Selecting a crystal with a target band gap from crystals of space group R3

This section seeks, among 10 crystals of space group R3, a crystal whose band gap equals 0.890 eV to within 0.100 eV, with each candidate calculated in turn using PBEsol+D3(BJ) as implemented in GPAW. The geometries were not relaxed anew here, but taken from an earlier relaxation with PBEsol. The search can draw on the mean atomic mass, known for every candidate and set out in the table below.

```
candidate   mean atomic mass (u)
Al2GaInS6                     43
Si3Ge3N8                      30
AlGa3O6                       33
Mg2SiSnO6                     29
Na2GeTeO6                     34
AlGa2InS6                     47
AlGaIn2S6                     52
Cd2SiSnO6                     47
AlGa2InSe6                    76
AlGaIn2Se6                    80
```

For crystals of space group R3, earlier results indicate that a higher mean atomic mass mostly comes with a smaller band gap. This relation is used to direct the search. The first candidate is Cd2SiSnO6, and its band gap is calculated to be 1.604 eV. Since this is too high, a crystal with a higher mean atomic mass is taken next: AlGaIn2S6, with a mean atomic mass of 52 u, which gives 0.902 eV. This crystal thus meets the target of 0.890 eV, which concludes the search.